Which biaxial strain in the (0001) plane gives Sc2Ge2Te5 (P-3m1) an in-plane stress of -2.404 GPa, within 0.200 GPa? We address this with LDA calculations in CP2K. Calculations are available only at -2.4, -1.2, +1.2 and +2.4 %.

We start at -1.2 %. This gives -1.202 GPa. The current result is too high. It is known that more stretching needs more tensile stress. This points to -2.4 %, which yields -2.514 GPa. It matches -2.404 GPa within the tolerance. The search ends after two runs.